In this exercise, the band gap of 12 crystals that contain sodium is calculated one candidate at a time, using PBEsol in ABINIT, until one comes within 0.07 eV of 2.15 eV. The following table gives the volume per atom for each candidate, as found in earlier calculations.

```
candidate                  volume per atom (Å³)
Na3Lu2YS6 (C2/m)                          21.44
NaTaO3 (Pnma)                             11.69
NaTaO3 (Cmcm)                             11.74
NaClO3 (P2_1/m)                           14.03
NaMg5 (P-62m)                             23.93
NaTaO3 (Fd-3m)                            13.99
Na2GeTeO6 (R3)                            12.23
BaNaZrNbO6 (F-43m)                        13.51
NaPbI3 (cubic perovskite)                 47.82
NaYSe2 (R-3m)                             25.00
NaNO2 (Imm2)                              13.33
Na2LiN3O6 (Imm2)                          12.26
```

For crystals that contain sodium, previous calculations suggest that as the volume per atom rises, the band gap tends to fall. We choose the next candidate on that basis.

1. For NaMg5, the first candidate, the calculated band gap is 0.00 eV.
2. Too low. A smaller volume per atom should help, so NaTaO3 (Pnma) is next, with a volume per atom of 11.69 Å³. It gives 2.72 eV.
3. From a straight line through the two most recent results, we need a volume per atom of about 14.26 Å³. NaClO3, with 14.03 Å³, is the closest of the remaining candidates and gives 5.09 eV.
4. Against expectation, the result for NaClO3 is further from the target. This shows that the volume per atom alone does not determine the outcome. We continue the search. Since the value is too high, we try Na3Lu2YS6, whose volume per atom is larger at 21.44 Å³. The result is 2.10 eV.

That matches the target of 2.15 eV within the tolerance, and the search is complete after four runs.